The isotropic strain is varied until the width of the top valence band of TiO2 (rutile), calculated with PBEsol in the unnamed plane-wave code, lies within 0.02 eV of 1.54 eV. Calculations are available only at 0, +1.2, +2.4 and +3 %.

A first run at 0 % yields 1.65 eV. At the first setting, which lies at one end of those available, the value is too high. It follows that the next candidate is +1.2 %. This run gives 1.58 eV. A linear estimate from the last two runs puts the target near +1.89 %. The closest available setting is +2.4 %, which gives 1.49 eV. The target of 1.54 eV falls between the results for the adjacent settings +1.2 % and +2.4 %, and neither is within the tolerance. Interpolation gives about +1.73 %. Of the settings available, +1.2 % is closest, with 1.58 eV.